# Picking a candidate from crystals that contain aluminium by density

We are looking among 11 crystals that contain aluminium for one with a density of 4.63 g/cm³, give or take 0.10 g/cm³. Candidates are calculated one by one with r2SCAN in VASP 6.6.1. The table gives the mean atomic mass of each candidate, which is known in advance.

```
candidate     structure  mean atomic mass (u)
TiNbAl6            C2/m                    38
AlGaIn6Te8         Amm2                   113
Y2Sc2AlInSb6       P2/m                    95
NbAlO4            P-4m2                    31
Zr2Al4C5           R-3m                    32
AlCuAgPt           Pmmm                    98
Al2TeS             R-3m                    53
Al3Ga2AsP4         Imm2                    42
TiAl2O5            Cmcm                    23
AlGaIn2As2P2       Cmm2                    67
LiAl3            I4/mmm                    22
```

For crystals that contain aluminium, earlier results point to a trend: the mean atomic mass and the density mostly rise together. So a higher mean atomic mass suggests a higher density, and we pick accordingly.

For the first candidate, TiNbAl6, the density is 4.01 g/cm³. The result is below target, so a higher mean atomic mass is called for. Al3Ga2AsP4 has 42 u and comes out at 3.34 g/cm³. Against the rule of thumb, Al3Ga2AsP4 ends up further from the target. Mean atomic mass is only part of the picture, so the search goes on. Since the value is too low, we try Al2TeS, which has a higher mean atomic mass of 53 u. Result: 4.24 g/cm³. The straight line through the two most recent results hits the target at about 58 u in mean atomic mass. Nearest remaining is AlGaIn2As2P2, at 67 u, giving 4.62 g/cm³. So this is the one, and the search ends here.